# Finding the biaxial strain in the (001) plane at which TiSiN2O (P2_1) reaches a target minimum direct gap

The question here is at which biaxial strain in the (001) plane the minimum direct gap of TiSiN2O (P2_1) reaches 2.759 eV, within 0.010 eV. Calculations with r2SCAN in GPAW 26.7.0 are used to answer it. Within this work, runs are possible at 0, +1.5, +3 and +4.5 % and at no other settings.

At 0 %, the first run yields 2.874 eV. A value that is too high at an end of the range leaves just one direction to go. So the search moves to +3 %. This run gives 2.752 eV. With this value inside the tolerance, the search is complete after two runs. Interpolating between the runs gives about +2.83 % as the setting for exactly 2.759 eV.